The task is to find, among 12 sheets that contain selenium, one whose minimum direct gap is 0.41 eV within 0.06 eV. Candidates are calculated one by one with LDA, using SIESTA.

As a starting point, the mean nearest-neighbour distance of each candidate is taken from earlier calculations and shown in the table.

```
candidate,form,mean nearest-neighbour distance (Å)
Sb2TeSe2,single layer,2.91
InSb3Te3Se3,single layer,2.84
W2MoSe3S3,single layer,2.43
ScBiTeSe2,single layer,2.81
GeSnSe4,single layer,2.61
Ga3In3Te2Se4,single layer,2.54
WTeSe,2 layers,2.60
Zr2HfSe6,2 layers,2.65
Sb4Te5Se,2 layers,3.00
WSe2,2 layers,2.54
Al2SeS,single layer,2.37
Tl2Se,single layer,2.97
```

In the search that follows, one guide is the trend seen earlier for sheets that contain selenium: where the mean nearest-neighbour distance is larger, the minimum direct gap is mostly smaller. We begin with Zr2HfSe6, which gives 1.08 eV. Being too high, the value points to a larger mean nearest-neighbour distance. Accordingly, InSb3Te3Se3 (2.84 Å) is calculated next, giving 0.83 eV. With the last value too high, Tl2Se is taken next, as its mean nearest-neighbour distance (2.97 Å) is larger. The calculation yields 1.48 eV. Here the rule of thumb fails, as the value for Tl2Se has moved away from the target. Other factors besides the mean nearest-neighbour distance must play a part, and further candidates are needed. With the last value too high, Sb4Te5Se is taken next, as its mean nearest-neighbour distance (3.00 Å) is larger. The calculation yields 0.38 eV. Since this falls within the tolerance, the search is complete and this crystal is the answer.